Here we have 9 films with (0001) faces, and we look for one with a surface energy of 2.9 J/m², within 0.1 J/m². The surface energy is calculated for one candidate at a time with EAM in LAMMPS.

From earlier calculations we already know the mean nearest-neighbour distance of each candidate. Here they are:

```
candidate    crystal structure    film  mean nearest-neighbour distance (Å)
Mg(0001)                   hcp  15.4 Å                                 3.15
MgAl2(0001)          CdI2 type  21.5 Å                                 2.92
ZrTi3(0001)           P6_3/mmc   7.0 Å                                 2.96
ReW4(0001)                R-3m  13.6 Å                                 2.68
WMo3(0001)                R-3m   4.5 Å                                 2.61
WMo2(0001)           CdI2 type  13.6 Å                                 2.69
ReW3(0001)                R-3m   3.6 Å                                 2.58
W2Mo5(0001)               R-3m   6.3 Å                                 2.67
Co(0001)                   hcp   6.0 Å                                 2.46
```

We can use a trend seen in earlier results for films with (0001) faces. Those with a larger mean nearest-neighbour distance mostly have a lower surface energy, which tells us where to look.

1. First we calculate ReW4(0001) and get a surface energy of 3.1 J/m².
2. Since the result is too high, the next candidate should have a larger mean nearest-neighbour distance. We take WMo2(0001) (2.69 Å) and get 2.9 J/m².

We have found our crystal, so the search is finished.